Screening sheets that contain selenium for a target electron affinity

Among 11 sheets that contain selenium, the task is to find a crystal whose electron affinity is 5.4 eV to within 0.1 eV. The electron affinity is calculated with PW91, in GPAW, candidate by candidate. The crystal structures had been relaxed beforehand with PBE. Earlier calculations supply the band gap for the candidates, tabulated here.

| candidate | band gap (eV) |
|---|---|
| GaInSe2 | 1.4 |
| Nb2InBiSe4S4 | 0.4 |
| GeSnSe4 | 0.3 |
| BiSbTe2Se | 0.7 |
| InBiTe2Se | 0.4 |
| Ge4Te3Se | 0.9 |
| Pt3Se4S2 | 1.5 |
| Ge4TeSe3 | 1.0 |
| GeBiSbSe4 | 0.8 |
| Ge2TeSe | 1.0 |
| Sb2Se3 | 0.8 |

For sheets that contain selenium, earlier data link a larger band gap to a smaller electron affinity in most cases, and this steers the selection.

Starting with GeSnSe4, the calculated electron affinity is 5.6 eV.

Too high, so the search moves to a larger band gap and takes Nb2InBiSe4S4, with 0.4 eV. The result is 5.4 eV.

That matches the target of 5.4 eV within the tolerance, so this is the crystal looked for, found after two runs.